The aim is to find the biaxial strain in the (001) plane at which AlGa2B2N5 (Imm2) has a density of 4.848 g/cm³, to within 0.010 g/cm³. Each run uses rVV10 in VASP. No setting other than -3.6, -2.4, -1.2 and 0 % is available for a run.

The first run, at 0 %, gives 4.694 g/cm³. It is established that stretching a crystal usually lowers its density. With the value so far too low, the search continues at −2.4 %. The result is 4.845 g/cm³. With the target at 4.848 g/cm³, the result falls within the tolerance. The search therefore stops.